### Mercury-doped crystals: selection by substitution energy

Using PBEsol in Quantum ESPRESSO, the substitution energy is calculated for candidates from a set of 11 mercury-doped crystals, one after another, until one reaches 2.2 eV within 0.2 eV.

Values of the distance to the site's neighbours for the candidates are known from earlier calculations and are collected below.

| candidate | crystal structure | defect | mean distance to neighbours (Å) |
|---|---|---|---|
| BaCd11 | I4_1/amd | Hg-doped, cell of 24 atoms | 3.185 |
| LaAlO3 | I4/mcm | Hg-doped, cell of 40 atoms | 2.162 |
| CsCdF3 | cubic perovskite | Hg-doped, cell of 35 atoms | 2.296 |
| Li2TaNbO6 | R3 | Hg-doped, cell of 40 atoms | 2.443 |
| Ga2InN3 | P3m1 | Hg-doped, cell of 24 atoms | 2.208 |
| AlGaIn3P5 | R3m | Hg-doped, cell of 40 atoms | 2.538 |
| Sc3Al2GaN6 | Cm | Hg-doped, cell of 24 atoms | 2.238 |
| AlInS3 | R32 | Hg-doped, cell of 30 atoms | 2.862 |
| YZn | CsCl type | Hg-doped, cell of 32 atoms | 3.113 |
| In2S3 | R-3c | Hg-doped, cell of 30 atoms | 2.684 |
| ScAl2InS6 | R3 | Hg-doped, cell of 40 atoms | 2.848 |

For mercury-doped crystals, earlier results show a general trend: where the distance to the site's neighbours is larger, the substitution energy is mostly lower. This trend guides the choice. The first candidate is Hg-doped Ga2InN3, whose substitution energy comes out as 3.1 eV. Because the last result is too high, the search moves to a crystal with a larger distance to the site's neighbours, namely Hg-doped Sc3Al2GaN6 (2.238 Å). The result is 6.1 eV. The value for Hg-doped Sc3Al2GaN6 runs against the expected trend and lies further from the target. Other factors besides the distance to the site's neighbours play a part, and the search continues. Since the result is above the target, a crystal with a larger distance to the site's neighbours is chosen next. This is Hg-doped In2S3, whose distance to the site's neighbours is 2.684 Å, and its result is 2.3 eV. This crystal meets the target of 2.2 eV within the tolerance, and the search ends after three runs.